### Finding the share of Mg replaced by Zn that gives Mg2SiSnN4 (I-4) a target density

For Mg2SiSnN4 (I-4), find the share of Mg replaced by Zn that gives a density of 5.514 g/cm³, to within 0.080 g/cm³. You compute each setting with PBE in VASP 6.6.1. Only the settings 0, 25, 50, 75 and 100 % are available for runs.

At 50 %, the first calculation yields 4.942 g/cm³. Too low, and with only one point you cannot tell the direction. The next run, at 100 %, gives 5.708 g/cm³.

The runs at 50 % and 100 % enclose the target. The next run, at 75 % in between, yields 5.322 g/cm³. No setting reaches the target of 5.514 g/cm³. The neighbouring settings 75 % and 100 % give results on either side of it, but neither lies within the tolerance. The closer one is 75 %, with 5.322 g/cm³. A straight line between the two results crosses the target at about 87 %.

All runs from the steps above appear in the next table, in the order in which they were made.

```
share replaced (%)  density (g/cm³)
50                            4.942
100                           5.708
75                            5.322
```